Finding a crystal with a chosen volume per atom among crystals that contain gallium

Calculations with PET-OMAD-S in UPET are made for one candidate after another, to find which of 12 crystals that contain gallium has a volume per atom of 16.09 Å³ within 0.60 Å³.

Each candidate's mean atomic mass is known beforehand and given in the table.

```
candidate     structure  mean atomic mass (u)
GaIn3Sb3As         Amm2                 106.8
Sc2Al3Ga           R-3m                  40.1
Y2GaInAs4        P4/mmm                  82.8
LiGaS2            P-3m1                  35.2
Ga4As3P           I-42m                  66.8
AlGaIn3Sb5           Pm                 105.0
YScGaAu           P-42m                 100.1
YMgGa             P-62m                  61.0
Hf3Ti2Ga3      P6_3/mcm                 105.0
ScGaInN3          P-3m1                  45.3
Al2Ga4As3P2N         C2                  52.8
GaInP2           Pmn2_1                  61.6
```

The choice is guided by earlier results for crystals that contain gallium: in these, a higher mean atomic mass mostly accompanies a larger volume per atom. Starting with Y2GaInAs4, the result is 23.00 Å³. The result exceeds the target, so the search turns to a lower mean atomic mass. With Al2Ga4As3P2N, whose mean atomic mass is 52.8 u, the value is 19.39 Å³. The value lies above the target. The next candidate has a lower mean atomic mass: Sc2Al3Ga, at 40.1 u, which gives 17.43 Å³. As the value is above the target, LiGaS2 is tried next, having a lower mean atomic mass (35.2 u). It yields 16.20 Å³. This crystal is the one sought, and the search ends here.